At which pressure does the minimum direct gap of ScAlN2 (P3m1) reach 3.24 eV, within 0.01 eV? WC calculations in Elk 10.4.9 answer this. Relaxation of the structures had been done earlier, with PBE. Only 0, 3, 6 and 9 GPa are available as settings for the runs.

The run at 0 GPa comes first and returns 3.11 eV. An extreme setting was tried first. Its result falls short of the target, which leaves settings on one side only. Next: 3 GPa, with 3.15 eV.

A straight line through the last two results points to roughly 9.8 GPa. We take 9 GPa, the nearest setting available, and get 3.24 eV. That meets the target 3.24 eV within the tolerance. Search complete after three runs.

Below are the runs described above, in order of execution.

```
pressure (GPa)  minimum direct gap (eV)
0                                  3.11
3                                  3.15
9                                  3.24
```